# Identification of a crystal with a given elastic constant C12 from among crystals of space group P4/mmm

Using WC in SIESTA, the elastic constant C12 is calculated for one candidate after another, in order to find which of 12 crystals of space group P4/mmm reaches 33.7 GPa within 5.0 GPa. The values of volume per atom from earlier calculations are collected in the following table.

```
candidate   volume per atom (Å³)
Sr2NbPbO6                 14.862
TiIn                      18.712
Ba2ZrPbO6                 15.325
BaCa2PbSe                 36.577
TiGa                      15.289
Sr2ZrPbO6                 14.768
TiAl                      15.935
Cs2AuBiBr6                36.286
Al2NiRu                   12.641
CaCdO2                    14.329
Cd2Rh                     20.465
SrCaPBr                   27.726
```

The choice is guided by earlier results for crystals of space group P4/mmm: where the volume per atom is larger, the elastic constant C12 mostly takes a smaller value.

Starting with Sr2ZrPbO6, the calculated elastic constant C12 is 116.2 GPa.

As the value exceeds the target, the next candidate should have a larger volume per atom. This is SrCaPBr, at 27.726 Å³, which gives 32.7 GPa.

This lies within the tolerance, and the crystal is accordingly the one sought.